### Search among crystals that contain bromine for a specified band gap

This entry records the search for a crystal, among 11 crystals that contain bromine, with a band gap of 1.763 eV, within 0.090 eV. The band gap is calculated with LDA in FLEUR, one candidate at a time. All structures used here were previously relaxed with rev-vdW-DF2.

The table below gives the known mean atomic mass for every candidate.

```
candidate	structure	mean atomic mass (u)
InBr	Cmcm	97.36
SnPbBr4	C2/m	107.59
CrBr2	P-1	70.60
SnPbBr4	P2/m	107.59
GePbPBr	Pmn2_1	97.68
NbMnBr6	P-31m	78.41
CoBr2	CdI2 type	72.91
PdBrCl	Cc	73.92
SrIBr	P3m1	98.14
RuWP2Br2	P-6m2	84.44
PbIBr	P3m1	138.00
```

In earlier results for crystals that contain bromine, those with a higher mean atomic mass have, for the most part, a larger band gap. The selection of candidates takes this into account.

For the first candidate, InBr, the calculation yields 1.010 eV. This lies below the target. With its higher mean atomic mass of 107.59 u, SnPbBr4 (P2/m) is calculated next and gives 1.822 eV. This crystal therefore meets the target of 1.763 eV within the tolerance and is the one sought.